# Formation energy among crystals of 5 elements

Among 12 crystals of 5 elements, a crystal with a formation energy within 0.10 eV/atom of -1.77 eV/atom is sought. Each candidate is calculated in turn with r2SCAN, using the unnamed plane-wave code.

The following table gives each candidate with its volume per atom, taken from earlier calculations.

| candidate | structure | volume per atom (Å³) |
|---|---|---|
| Al2GaInB2Sb6 | C2 | 26.2 |
| AlGaIn2AsN3 | Cm | 15.5 |
| Ba2SrCaLi4Bi4 | C2/m | 30.4 |
| Li2ZnSiSe2S2 | C2 | 20.7 |
| CsKAgSbCl6 | F-43m | 30.2 |
| AlGa2Cd3Sb3Te3 | Cm | 31.9 |
| BaSrZrSnO6 | P4/nmm | 14.1 |
| In4Ni3Cu2Ag2Pd5 | Cm | 15.2 |
| AlGaIn2SeS5 | P1 | 20.5 |
| ZnGaIn3CdO8 | R3m | 12.7 |
| BaNaTiBiO6 | F-43m | 13.3 |
| BaSrHfTiO6 | Pmm2 | 13.4 |

Earlier results for crystals of 5 elements show that those with a larger volume per atom mostly have a higher formation energy. This trend guides the choice of candidates.

A first calculation for AlGaIn2AsN3 gives -0.32 eV/atom. This lies above the target. With its smaller volume per atom of 12.7 Å³, ZnGaIn3CdO8 is calculated next and gives -1.75 eV/atom. The crystal matches the target value -1.77 eV/atom within the tolerance, which ends the search.